## Which of the crystals that contain strontium meets the effective electron mass target

Target: an effective electron mass of 0.54 mₑ, within 0.02 mₑ, among 15 crystals that contain strontium. Calculations run one candidate at a time, with PBEsol in the unnamed plane-wave code.

Each candidate and its minimum direct gap, computed earlier:

| candidate | minimum direct gap (eV) |
|---|---|
| KSrCO3F (P-6m2) | 4.2 |
| SrCdSn2P4 (I-4) | 0.3 |
| BaSrZr2O6 (Imm2) | 3.6 |
| Ba3SrTa2O9 (P-3m1) | 3.6 |
| Sr2CaHf3O9 (P4/mmm) | 3.9 |
| BaSr2Ti3O9 (P-3m1) | 2.1 |
| SrTaNO2 (I4/mcm) | 0.8 |
| Ba2SrZr3O9 (Pmm2) | 3.4 |
| Sr2ZnH6 (I4/mmm) | 2.5 |
| SrSn2PbO6 (P4/mmm) | 2.3 |
| Sr2HfTiO6 (Amm2) | 3.0 |
| BaSrHfTiO6 (P4_2/mmc) | 2.4 |
| SrCaO2 (P-3m1) | 3.3 |
| RbSr2AsBr2 (P-6m2) | 0.5 |
| Sr2MgSb2 (Cmc2_1) | 1.0 |

The choice follows earlier results for crystals that contain strontium: those with a larger minimum direct gap mostly have a larger effective electron mass as well.

First candidate: Sr2MgSb2, with an effective electron mass of 0.28 mₑ.

To raise the result, the next crystal has a larger minimum direct gap: BaSr2Ti3O9, at 2.1 eV. Its calculation gives 0.55 mₑ.

This is the crystal sought, and the search ends.